The question here is which of 12 crystals of three elements has a phonon-limited resistivity at 300 K of 18.0 μΩ cm, within 1.0 μΩ cm. The phonon-limited resistivity at 300 K is calculated with r2SCAN in the unnamed plane-wave code, one candidate at a time. The table below lists the Drude plasma energy of each candidate, taken from earlier calculations.

```
candidate              Drude plasma energy (eV)
La3SnO (Pm-3m)                              4.7
Al3Ni2Ag (P4/mmm)                           7.0
TiMoN (P3m1)                                5.0
AlCuMo (Imma)                               3.3
NbWMo2 (F-43m)                              7.5
Ta2WMo3 (P4/mmm)                            7.0
GaMo2C (R3m)                                5.1
HfV2C3 (P-3m1)                              3.8
WMoC2 (Pmm2)                                3.6
InNiSb (half-Heusler)                       5.1
TiMoGe2 (P4mm)                              5.2
AlNiRh (P3m1)                               5.5
```

Earlier results help here. Among crystals of three elements, those whose Drude plasma energy is higher mostly have a phonon-limited resistivity at 300 K that is lower, and this guides the choice.

Starting with NbWMo2, we obtain 5.8 μΩ cm. The result is too low. Following the rule of thumb, we pick Al3Ni2Ag, which has a lower Drude plasma energy of 7.0 eV, and obtain 7.1 μΩ cm. That falls short, so a crystal with a lower Drude plasma energy is next. For AlNiRh, with a Drude plasma energy of 5.5 eV, we find 9.6 μΩ cm. The value lies below the target, so the next candidate should have a lower Drude plasma energy. We choose TiMoN (5.0 eV) and obtain 19.6 μΩ cm. Since the result is too high, we move to GaMo2C, whose Drude plasma energy of 5.1 eV is higher. Its result is 18.6 μΩ cm. This is the crystal that was sought, so the search ends here.